# Screening films that contain titanium for a target electron affinity

The search covers 12 films that contain titanium, and ends when a candidate with an electron affinity of 4.55 eV, within 0.10 eV, is found. Each PBE calculation is done in SIESTA 5.4.2. These calculations start from structures that had already been relaxed with PBEsol.

Each candidate's band gap is already known from earlier work and is given in the table below.

| candidate | crystal structure | film | band gap (eV) |
|---|---|---|---|
| HfTiO4(001) | P2_1 | 10.2 Å | 2.8 |
| TiO2(001) | I4_1/amd | 12.0 Å | 1.4 |
| MgTi2SnO6(0001) | – | 9 Å, Sn at the surface | 2.9 |
| Ti2SnBrN3(110) | P4/mmm | 4.3 Å | 0.4 |
| Sr2HfTiO6(100) | I4/m | 5.6 Å | 3.6 |
| TiWO5(100) | Pmn2_1 | 3.8 Å | 2.6 |
| TiGeO4(001) | P-42_1m | 5.9 Å | 2.8 |
| SrCaTi2O6(100) | I-42m | 8.1 Å | 2.5 |
| MgTi2GeO6(0001) | – | 9 Å, Ge at the surface | 2.5 |
| MgTiAu2Ge2(11-20) | R3m | 4.3 Å | 0.2 |
| TiCdCu2S4(100) | I-42m | 8.2 Å | 0.6 |
| TiSiC2(11-20) | R3m | 7.9 Å | 0.7 |

In earlier results for films that contain titanium, those with a larger band gap have mostly had a smaller electron affinity. This trend, which holds for films that contain titanium, is used to guide the choice.

The first candidate is TiCdCu2S4(100), with an electron affinity of 5.51 eV. The result exceeds the target, so a crystal with a larger band gap is needed. TiO2(001), with 1.4 eV, gives 4.56 eV. That matches the target of 4.55 eV, and the search stops after two runs.